This search goes through 10 crystals that contain rubidium to find one with an elastic constant C13 of 27 GPa within 1 GPa. Candidates are calculated one by one using PET-OMAD-S in UPET. From earlier calculations we already know the formation energy of every candidate. The values are collected here:

```json
[
  {"candidate": "RbGaSbH", "structure": "P3m1", "formation energy (eV/atom)": -0.328},
  {"candidate": "RbCdSb", "structure": "P4/nmm", "formation energy (eV/atom)": -0.386},
  {"candidate": "RbInSe2", "structure": "R-3m", "formation energy (eV/atom)": -0.828},
  {"candidate": "RbLuTe2", "structure": "R-3m", "formation energy (eV/atom)": -1.158},
  {"candidate": "RbLuS2", "structure": "R-3m", "formation energy (eV/atom)": -1.724},
  {"candidate": "RbLuSe2", "structure": "R-3m", "formation energy (eV/atom)": -1.558},
  {"candidate": "CsRbH2", "structure": "P4/mmm", "formation energy (eV/atom)": -0.183},
  {"candidate": "RbSr2AsI2", "structure": "P-6m2", "formation energy (eV/atom)": -1.440},
  {"candidate": "RbKH2", "structure": "R-3m", "formation energy (eV/atom)": -0.198},
  {"candidate": "Rb4HgP2", "structure": "R-3m", "formation energy (eV/atom)": -0.349}
]
```

The choice is guided by what earlier results show for crystals that contain rubidium: where the formation energy is higher, the elastic constant C13 is mostly lower. For RbLuTe2, the first crystal we try, the result is 20 GPa. That is too low, so we move to a crystal with a lower formation energy: RbLuS2, at −1.724 eV/atom. It gives 27 GPa. With this result, the crystal we were after has been found.